Question: which of 12 crystals of space group Cm reaches a shear modulus of 65.80 GPa, within 8.00 GPa? I compute candidates one by one using PET-OMat-S in UPET 0.3.1.

Earlier calculations supply the following mean nearest-neighbour distances for the candidates.

```
candidate	mean nearest-neighbour distance (Å)
Ga4SbAs2P	2.460
Al5Ga6InSb9As3	2.618
La2Ga3In9	2.880
Mg2Cd3TeSe4	2.653
SiSnC8	1.651
Si2Ge2PbC	2.232
Mg3Zn2Se2S3	2.422
Cd4Te2SeS	2.704
Ni3PtW	2.558
TaMo2CN2	2.188
CdAg2SnTe3S	2.644
Ir3Te5Se	2.621
```

I rely on a trend from earlier results for crystals of space group Cm: those whose mean nearest-neighbour distance is larger mostly have a shear modulus that is lower.

The first candidate is Mg3Zn2Se2S3, and its shear modulus comes out as 21.53 GPa. Since the value falls short, I move to a smaller mean nearest-neighbour distance and choose TaMo2CN2 (2.188 Å). The result is 217.28 GPa. Too high. I pick Si2Ge2PbC, with a larger mean nearest-neighbour distance of 2.232 Å, and get 32.01 GPa. The search closes without a hit. Aiming at 65.80 GPa, I expected the wanted mean nearest-neighbour distance to fall between 2.188 Å and 2.232 Å, following the results so far and the search rule. No candidate left untried falls in that range. My closest result was 32.01 GPa, for Si2Ge2PbC.